This part looks for the biaxial strain in the (001) plane that gives VWN2 (Pmn2_1) a density of 9.448 g/cm³, within 0.020 g/cm³. All runs use PET-OMat-S in UPET. The workflow supports runs at 0, +1.5, +3 and +4.5 % and at no other settings.

The first run, at 0 %, gives 9.540 g/cm³. With the value too high at this point, the physics helps: stretching a crystal usually lowers its density. Following that, the next setting is +1.5 %, which gave 9.437 g/cm³. That is inside the tolerance for a target of 9.448 g/cm³, so we stop after two runs. To hit 9.448 g/cm³ exactly, interpolation between the runs points to about +1.34 %.